**Tuning the mean nearest-neighbour distance of TiSiO4 (Cmmm) by biaxial strain in the (001) plane**

For TiSiO4 (Cmmm), the question was at which biaxial strain in the (001) plane its mean nearest-neighbour distance would equal 1.8508 Å, to within 0.0009 Å. Runs with PBE in GPAW were made to answer it. The calculations were restricted to the settings -0.8, 0, +0.8 and +1.6 %, and no other values were accessible.

The first value obtained, at 0 %, was 1.8455 Å. At this stage the result was too low. It is known that stretching a crystal usually moves its atoms apart, so the search moved to +0.8 %. There the value was 1.8506 Å. Since this fell within the tolerance, the search stopped after two runs.